The lattice parameter a of Zr2HfGeO8 (P-4m2) is to be brought to 3.4457 Å (tolerance 0.0030 Å) by varying the pressure. Each run uses PET-OMAD-S+D3(BJ) in UPET. Available settings for the runs: 0, 4, 8, 12 and 16 GPa. No other values can be run.

Initial setting 0 GPa. Result: 3.4932 Å.

Value too high at this point. Because pressure usually shortens the lattice parameters, the correction points toward 8 GPa. Run at 8 GPa: 3.4594 Å.

Straight-line estimate: 11.2 GPa. Next run at the nearest available setting, 12 GPa. Result 3.4438 Å.

That meets the target 3.4457 Å within tolerance. Search stopped after three runs.